Screening crystals of space group Im-3m by volume per atom

Which of 9 crystals of space group Im-3m has a volume per atom of 17.0 Å³, within 0.2 Å³? Candidates are calculated one at a time, using r2SCAN in VASP. Below, each candidate appears with its known mean atomic mass.

| candidate | mean atomic mass (u) |
|---|---|
| MnGa4 | 66.77 |
| Au4Pt | 196.59 |
| Mg4Au3Rh | 98.88 |
| Al7Pd3 | 50.81 |
| Tl4Pt | 202.52 |
| Cd7Pd3 | 110.61 |
| In7Pd3 | 112.30 |
| Ga7Pd3 | 80.73 |
| Al3Ni4Sn | 54.30 |

Among crystals of space group Im-3m, a higher mean atomic mass mostly goes with a larger volume per atom. Earlier results show this. The choice of candidate follows it. The opening candidate, Al7Pd3, yields 16.6 Å³. That is too low. The next candidate has a higher mean atomic mass: Al3Ni4Sn, at 54.30 u. It gives 12.7 Å³. Against expectation, Al3Ni4Sn moved the result away from the target. The mean atomic mass does not explain everything. With the value too low, the next choice is Cd7Pd3, which has a higher mean atomic mass of 110.61 u and gives 21.0 Å³. Linear estimate for the mean atomic mass: about 83.47 u. Nearest remaining candidate: Ga7Pd3, at 80.73 u. Result: 16.9 Å³. This is the crystal sought. The search ends after four runs.